# Target pressure of K2S (antifluorite) and the corresponding biaxial strain in the plane normal to [111]

The aim is to establish, by PBE calculations in the unnamed code, the biaxial strain in the plane normal to [111] at which the pressure of K2S (antifluorite) equals -0.42 GPa to within 0.03 GPa. For this study, calculations are possible at -2.08, -1.67, -0.83, -0.42, +0.42, +0.83, +1.25, +1.67 and +2.5 % and at no other setting.

A first calculation at +2.5 % yields -0.49 GPa. Because stretching a crystal lowers the pressure in it, a value that is too low points towards +0.83 %. That setting is run next and yields -0.17 GPa. The target lies between the results at +0.83 % and +2.5 %, so the next run was at +1.67 %, between them. It gives -0.33 GPa. No available setting is acceptable. The results for +1.67 % and +2.5 %, adjacent in the range, lie either side of the target of -0.42 GPa but both outside tolerance. +2.5 % gives the nearer value, -0.49 GPa, and linear interpolation suggests about +2.14 %.